# Selection of a crystal with a target density from crystals of space group P3m1 that contain platinum

The question addressed here is which of 9 crystals of space group P3m1 that contain platinum has a density of 12.360 g/cm³, within 0.200 g/cm³. The density is calculated with PET-OMat-S in UPET 0.3.1, one candidate at a time. The mean atomic mass of each candidate is already known and is listed below.

```
candidate,mean atomic mass (u)
PtTeSe,134
CoCu2Pt3,129
FeCoNi9Pt,70
Co5Ni4Pt,72
Pt7Rh3,167
Co5CuPt2,94
Al4Ni3Cu2Pt,61
NiCuPt,106
CoNiPt2,127
```

Within crystals of space group P3m1 that contain platinum, earlier results show a higher density mostly accompanying a higher mean atomic mass, which guides the selection. A first calculation for Pt7Rh3 yields 18.222 g/cm³. This is too high, so a crystal with a lower mean atomic mass is taken next: NiCuPt, whose mean atomic mass is 106 u. It gives 13.511 g/cm³. A straight line through the last two results puts the target at a mean atomic mass of about 91 u. Of those left, Co5CuPt2 comes nearest (94 u), and it gives 12.438 g/cm³. This crystal is therefore the one sought, and the search ends.